Searching crystals that contain aluminium for a wanted band gap

I want to find which of 11 crystals that contain aluminium has a band gap of 1.073 eV, within 0.200 eV. I calculate the band gap one candidate at a time with PBEsol0 in VASP. Before these calculations I relaxed the structures with PBE. The mean atomic mass is already known for every candidate and is listed below.

\begin{tabular}{lrr}
\hline
candidate & structure & mean atomic mass (u) \\
\hline
YSc2AlN4 & P2/m & 32.73 \\
AlB2N3 & I-4m2 & 15.10 \\
AlGaInP3 & P3m1 & 50.74 \\
AlGaBAs3 & P3m1 & 55.38 \\
Al3Ga3In2As6N2 & C2 & 62.33 \\
Al7GaN8 & Pm & 23.17 \\
AlGaIn6Sb4As4 & Pm & 98.27 \\
Al5GaIn2As6N2 & Cm & 56.99 \\
Al2AsP & R3m & 39.96 \\
AlIn3Sb2As2 & Cm & 95.60 \\
Al3GaIn2Sb6 & P3m1 & 92.57 \\
\hline
\end{tabular}

Earlier results for crystals that contain aluminium show that those with a higher mean atomic mass mostly have a smaller band gap. I use this to guide the choice.

1. I start with Al7GaN8, which gives 5.703 eV.
2. The result is too high. Next is AlIn3Sb2As2, whose mean atomic mass is higher at 95.60 u, and it gives 0.578 eV.
3. Going by a straight line through the last two results, the target lies near a mean atomic mass of 88.60 u. The closest remaining candidate is Al3GaIn2Sb6, at 92.57 u, which gives 1.130 eV.

This crystal meets the target within the tolerance, and I stopped after three runs.